### Finding the biaxial strain in the (111) plane that gives MgO (rock salt) the wanted phonon-limited electron mobility at 300 K in the strained plane

The question here is at which biaxial strain in the (111) plane the phonon-limited electron mobility at 300 K in the strained plane of MgO (rock salt) reaches 308 cm²/(V s), within 2 cm²/(V s). Calculations with PBEsol in Quantum ESPRESSO are used to answer it. For the mobility, the bands were fitted to HSE06 in VASP, and the electron–phonon couplings come from a GGA in Quantum ESPRESSO. Only the settings -3.6, -2.4, -1.2 and 0 % can be used for the calculations.

At 0 %, the first calculation gives 296 cm²/(V s). The starting setting sat at the edge of what is available, and the value it produced is too low. That leaves only settings on one side. Running -1.2 % next gives 307 cm²/(V s). With this result inside the tolerance, the search for 308 cm²/(V s) is complete after two runs.